The goal is a mean nearest-neighbour distance of 2.5388 Å for TaCo3 (R-3m), within 0.0030 Å. We vary the pressure and calculate with EAM in LAMMPS 22 Jul 2025. Calculations are available only at 0, 5, 10 and 15 GPa.

The search begins at 0 GPa, with a result of 2.5617 Å.

The current result is too high. It is known that pressure usually brings the atoms closer together. The search therefore moves to 5 GPa, which gives 2.5404 Å.

This value is close enough to 2.5388 Å. The search is complete after two runs.